### Biaxial strain in its plane as a control parameter for the film height of PtSeS (single layer)

This section determines which biaxial strain in its plane brings the film height of PtSeS (single layer) to 2.487 Å within 0.008 Å, using PBEsol in GPAW. Calculations are available only at -2, -1, 0, +1 and +2 %.

The first run, at 0 %, gives 2.526 Å. The value exceeds the target, but one run alone does not reveal the direction to go. A second run at -1 % gives 2.568 Å. A linear estimate from the last two runs places the target near +0.9 %. The closest setting that can be used is +1 %, and it yields 2.483 Å. The value falls within the tolerance, which ends the search after three runs.